Which of 12 crystals that contain aluminium has a minimum direct gap of 1.259 eV, within 0.100 eV? We calculated the minimum direct gap with LDA in SIESTA, one candidate at a time. The structures used here had been relaxed with r2SCAN. For each candidate, the table gives the known mean atomic mass.

| candidate | structure | mean atomic mass (u) |
|---|---|---|
| Sc2Al3BN6 | Cm | 22.1 |
| AlGaIn2O6 | Cm | 42.2 |
| TaAlO4 | C2/m | 45.3 |
| Al2GaAs2P | I-4m2 | 50.8 |
| Al4AgAu3O8 | Imm2 | 58.4 |
| Al2In3P5 | R3m | 55.3 |
| AlB2N3 | Cmc2_1 | 15.1 |
| AlGaAg2O4 | P-3m1 | 47.1 |
| Al3In2BN6 | Cm | 33.8 |
| ZnAlGaS4 | I-4 | 41.5 |
| AlGa4As5 | Imm2 | 68.0 |
| Al2PbB2O7 | R32 | 32.9 |

We guided the choice by a trend seen in earlier results for crystals that contain aluminium. Those with a higher mean atomic mass mostly show a smaller minimum direct gap. We began with AlB2N3, which gives 4.645 eV. The result exceeds the target. Al2GaAs2P, with its higher mean atomic mass of 50.8 u, gives 1.376 eV. A straight line through the last two results puts the target at a mean atomic mass of about 52.1 u. Of the remaining candidates, Al2In3P5 comes nearest (55.3 u). It gives 1.140 eV. The search ended without a match. From the results so far and the search rule, the wanted crystal should have a mean atomic mass between 50.8 u and 55.3 u. None of the untried candidates lies in this range. The closest result was that of Al2GaAs2P, with 1.376 eV.